Target minimum direct gap of N (Pa-3): search over pressure

Which pressure gives N (Pa-3) a minimum direct gap of 6.97 eV, within 0.08 eV? This is determined with LDA in Quantum ESPRESSO. All calculations used structures relaxed earlier with HSE06+D3. Runs are possible only at the following settings: 0, 2, 4 and 8 GPa.

First run at 0 GPa: 7.14 eV. Run one, at the limit of the range, gave too high a value, which leaves the settings on one side. Of these, 4 GPa is next and yields 6.49 eV. The target is enclosed by the runs at 0 GPa and 4 GPa. The run at 2 GPa yields 6.72 eV. No available setting gives 6.97 eV within the tolerance. It falls between the results for 0 GPa and 2 GPa, and the closer of these is 0 GPa, with 7.14 eV. Linear interpolation suggests about 0.8 GPa.